### Finding the share of As replaced by P that gives ScAs (rock salt) a chosen volume per atom

This page records a search for the share of As replaced by P at which the volume per atom of ScAs (rock salt) comes to 19.012 Å³, with a tolerance of 0.090 Å³. All runs use PET-OMat-S in UPET 0.3.1. The set of possible runs is fixed: 0, 25, 50, 75 and 100 %.

A first calculation at 100 % yields 18.831 Å³. The first run used the setting at one end of the range, and its value came out too low. That leaves only the settings on one side, so 50 % is tried next. It gives 19.753 Å³. With the target bracketed by the runs at 50 % and 100 %, a run at 75 % in between follows. It gives 19.289 Å³. None of the available settings is within the tolerance. The target, 19.012 Å³, falls between the results for 75 % and 100 %, and these two are neighbours. Of the two, 100 % is closer, with 18.831 Å³. Drawing a straight line between the two results gives about 90 % for the target.